**Search over biaxial strain in the (001) plane for a chosen minimum direct gap in Al7InN8 (P4/mmm)**

Search over the biaxial strain in the (001) plane for Al7InN8 (P4/mmm), target minimum direct gap 3.364 eV, tolerance 0.040 eV. Method PBEsol, program VASP. Available settings for the runs: 0, +1, +2 and +3 %. No other values can be run.

Run 1, at 0 %, gives 3.601 eV. The starting setting was the end of the available range, and its value was too high. The search can move in one direction only. Next: +2 %, giving 3.104 eV.

The last two runs, joined by a straight line, put the target near +1.0 %. At +1 %, the nearest setting, the result is 3.343 eV. The target was 3.364 eV, and this result is within tolerance. Done.